Which pressure brings the mean nearest-neighbour distance of CaC2 (I4/mmm) to 1.6796 Å, within 0.0010 Å? Calculations with PET-OMAD-S in UPET can answer this. Calculations can only be run at the following settings: 0, 2, 4, 6 and 8 GPa.

At 0 GPa, the calculation gives 1.6868 Å.

Because pressure usually brings the atoms closer together, and the current value is too high, the appropriate next step is 2 GPa. The run there gives 1.6797 Å. With the result inside the tolerance, the search stops at this point.